The question is which of 10 gallium-doped crystals has a change in volume per atom of 2.82 %, within 0.20 %. The change in volume per atom is calculated with PBEsol in VASP 6.6.1, one candidate after the other.

The following table gives the known distance to the site's neighbours of the candidates. All values are from earlier calculations.

| candidate | crystal structure | defect | mean distance to neighbours (Å) |
|---|---|---|---|
| Cd3HgS4 | Amm2 | Ga-doped, cell of 32 atoms | 2.32 |
| Ba2ZnGe2O7 | P-42_1m | Ga-doped, cell of 24 atoms | 1.85 |
| ZnGeN2 | R3m | Ga-doped, cell of 28 atoms | 1.94 |
| CaMgC2O6 | R-3 | Ga-doped, cell of 40 atoms | 1.76 |
| PbSe | rock salt | Ga-doped, cell of 32 atoms | 2.90 |
| PbSnS2 | P4/mmm | Ga-doped, cell of 32 atoms | 2.83 |
| InAs | zinc blende | Ga-doped, cell of 32 atoms | 2.49 |
| SnSiO4 | P2_1 | Ga-doped, cell of 24 atoms | 2.08 |
| Si2Ge | P3m1 | Ga-doped, cell of 24 atoms | 2.41 |
| Co9S8 | Fm-3m | Ga-doped, cell of 34 atoms | 2.45 |

The search relies on a rule for gallium-doped crystals. From earlier results, those with a larger distance to the site's neighbours mostly show a smaller change in volume per atom.

The search begins with Ga-doped ZnGeN2, which gives 0.93 %. This falls short. The next candidate, Ga-doped CaMgC2O6, has a smaller distance to the site's neighbours of 1.76 Å. Its result is 2.81 %. This crystal is the match. The search took two runs.